This section looks for an elastic constant C44 of 29.28 GPa, within 2.00 GPa, among 8 crystals that contain indium. We compute the elastic constant C44 of each candidate separately, with PET-OMAD-S in UPET 0.3.1.

The following table lists the formation energy of the candidates. All values come from earlier calculations.

```
candidate         formation energy (eV/atom)
Al2InN3 (P3m1)                         -0.89
AlInBi2 (R-3m)                          0.11
Ti3InGe (Pm-3m)                         0.11
Ga3In2P5 (R3m)                         -0.29
Ga3InP4 (P-4m2)                        -0.34
In3Au2Sb (R3m)                         -0.17
In3Cu2 (P-3m1)                          0.04
Al2InBSb4 (P3m1)                        0.18
```

Earlier work on crystals that contain indium shows a trend. A higher formation energy mostly comes with a lower elastic constant C44. The next candidate is chosen with this in mind.

1. For Ga3InP4, the first candidate, the elastic constant C44 is 49.70 GPa.
2. Too high. The next candidate should have a higher formation energy. AlInBi2, at 0.11 eV/atom, gives 29.78 GPa.

This meets the target of 29.28 GPa, so the search ends here.